We look for the biaxial strain in the (010) plane that gives CdHgTeSe (Pmm2) a density of 6.54 g/cm³, within 0.01 g/cm³. Each run is an r2SCAN calculation in VASP 6.6.1. Runs were possible at a fixed set of settings only. These were 0, +1, +2 and +3 %.

We start at +1 %. The result is 6.61 g/cm³. The search tries +3 % next and gets 6.47 g/cm³. The reason for this choice is simple. The value was too high, and stretching a crystal usually lowers its density. A straight line through the last two runs hits the target at about +2.0 %. The nearest available setting is +2 %. It gives 6.54 g/cm³. That meets the target of 6.54 g/cm³, so the search is over.